### Screening crystals of space group Cm by Young's modulus

The aim is a crystal with a Young's modulus of 365.7 GPa, within 8.0 GPa, chosen from 9 crystals of space group Cm. Candidates are calculated one by one with PET-OMat-S in UPET. For each candidate the formation energy is already available from earlier calculations. I list them here.

\begin{tabular}{lr}
\hline
candidate & formation energy (eV/atom) \\
\hline
Co4NiRh & 0.0197 \\
Cu4AgRh & 0.0936 \\
Ga3In3Sb5As & -0.1339 \\
Si8GeSn3 & 0.2135 \\
NiPt6IrSi8 & -0.6596 \\
Hf3Nb3C2N4 & -1.2308 \\
Ta5Nb5Ge6 & -0.4133 \\
Al5Ga3As5N3 & -0.3707 \\
YScGaN3 & -1.1823 \\
\hline
\end{tabular}

Among crystals of space group Cm, a higher formation energy has mostly gone with a lower Young's modulus in earlier results, so I let that steer the search. My first choice is Co4NiRh, with a result of 228.6 GPa. The value falls short, so I look for a lower formation energy and pick NiPt6IrSi8, at −0.6596 eV/atom. Its result is 187.2 GPa. The rule of thumb does not hold for NiPt6IrSi8, whose result moved away from the target. Evidently the formation energy is not everything. The search goes on. Since the value lies below the target, I choose a crystal with a lower formation energy. This is Hf3Nb3C2N4 (−1.2308 eV/atom), which gives 368.1 GPa. That is within the tolerance, so this is the crystal I was looking for.